This section looks for the pressure that gives W2N3 (P6_3/mmc) a lattice parameter a of 2.9344 Å, allowing a tolerance of 0.0010 Å. The calculations were carried out with rVV10 in the unnamed code. For this part of the report, the only settings that could be modelled were 0, 1.5, 3, 4.5 and 6 GPa.

I started at 1.5 GPa, which gives 2.9297 Å.

It is known that pressure usually shortens the lattice parameters. As the result up to this point was too low, this pointed towards 0 GPa, which gave 2.9346 Å.

This is within the tolerance: 0 GPa gives 2.9346 Å, so two runs were enough to reach 2.9344 Å.

If the runs are interpolated, a value of exactly 2.9344 Å would occur at roughly 0.06 GPa.